**Searching crystals that contain tungsten for a target formation energy**

The question is which of 12 crystals that contain tungsten has a formation energy of -0.37 eV/atom, within 0.04 eV/atom. The formation energy is calculated with AM05 in SIESTA 5.4.2, one candidate at a time.

The following values of the mean nearest-neighbour distance were calculated earlier. There is one per candidate.

\begin{tabular}{lr}
\hline
candidate & mean nearest-neighbour distance (Å) \\
\hline
NiRuWMo (Pmm2) & 2.64 \\
VW3 (Cmmm) & 2.65 \\
Ti2W3 (C2/m) & 2.69 \\
WN (WC type) & 2.18 \\
Al2W2S5O3 (Imm2) & 2.08 \\
WMoN2 (P3m1) & 1.98 \\
WSi2 (fluorite) & 2.52 \\
Al2W3 (C2/m) & 2.68 \\
Hf3VWC5 (R3m) & 2.20 \\
W4SN (I-4m2) & 2.21 \\
Ta2W3C2N3 (Pm) & 2.19 \\
Ta2W3 (C2/m) & 2.75 \\
\hline
\end{tabular}

The choice of candidate relies on earlier results for crystals that contain tungsten. In those results, the formation energy is mostly higher where the mean nearest-neighbour distance is larger.

For NiRuWMo, the first candidate, the formation energy is 0.04 eV/atom. The last result is too high. A smaller mean nearest-neighbour distance should help, so W4SN (2.21 Å) is calculated. It gives 0.33 eV/atom. The result for W4SN moved away from the target, against the rule of thumb. So the mean nearest-neighbour distance is not all that counts. The search goes on. To lower the result, the next candidate has a smaller mean nearest-neighbour distance: WMoN2 at 1.98 Å, yielding -0.35 eV/atom. This matches the target of -0.37 eV/atom within the tolerance. The search ends with this crystal.